This search looks among 11 crystals of space group P4_2/nmc that contain boron for a lattice parameter c of 6.971 Å within 0.004 Å. Candidates are taken one by one, and each is calculated with PBE in VASP. Each candidate is listed with its mean atomic mass, which is known beforehand.

\begin{tabular}{lr}
\hline
candidate & mean atomic mass (u) \\
\hline
ErFe4B4 & 48.2 \\
YCo4B4 & 40.9 \\
LuCo4B4 & 50.4 \\
HoCo4B4 & 49.3 \\
ErCo4B4 & 49.6 \\
TbCo4B4 & 48.7 \\
DyNi4B4 & 48.9 \\
DyCo4B4 & 49.1 \\
GdCo4B4 & 48.5 \\
TmCo4B4 & 49.8 \\
YNi4B4 & 40.8 \\
\hline
\end{tabular}

The choice is guided by earlier results for crystals of space group P4_2/nmc that contain boron, in which a higher mean atomic mass mostly goes with a smaller lattice parameter c.

First, TbCo4B4 is calculated, with a result of 6.985 Å.

The result is too high. Going to a higher mean atomic mass leads us to TmCo4B4 (mean atomic mass 49.8 u), with a result of 6.935 Å.

The result lies below the target, so we pick DyNi4B4, whose mean atomic mass of 48.9 u is lower. Its result is 7.025 Å.

A linear estimate from the last two results places the target near a mean atomic mass of 49.4 u. The nearest remaining candidate is HoCo4B4 (49.3 u), which yields 6.960 Å.

Because the last result is too low, the next choice is DyCo4B4, a crystal with a lower mean atomic mass (49.1 u). It gives 6.972 Å.

This crystal meets the target within the tolerance, and no further candidates need to be checked.